Using VASP with PBEsol, a series of runs is made to locate the pressure at which the change in volume per atom of Al2CoCu (P4/mmm) matches -3.0 % to within 0.2 %. The available runs are restricted to 2.5, 5, 7.5 and 10 GPa.

Run one is made at 10 GPa and gives -5.5 %. Next is 7.5 GPa, which gives -4.2 %. It was chosen because the first run, at an extreme of the range, gave a value below the target, so only one side of the range was left to search. On a linear estimate from the two most recent runs, the target lies near 5.2 GPa. A run at 5 GPa, the nearest available setting, gives -2.9 %. This falls within tolerance, so the search is complete after three runs.